This section shows how the biaxial strain in the (0001) plane needed for a band gap of 5.55 eV in AlN (wurtzite) can be found by calculation. We accept a deviation of 0.03 eV and use HSE06@PBE in GPAW 26.7.0. Before these calculations were made, the structures were relaxed with PBE. In the present case, a calculation can be run at -1.5, -0.75, 0, +0.75 and +1.5 % only.

A first calculation is made at 0 %. The result is 5.39 eV. The result falls short of the target. With only one point, the right direction is unknown, so a second calculation follows at -0.75 %. It gives 5.55 eV. This lies within the tolerance, and we stop the search at this point.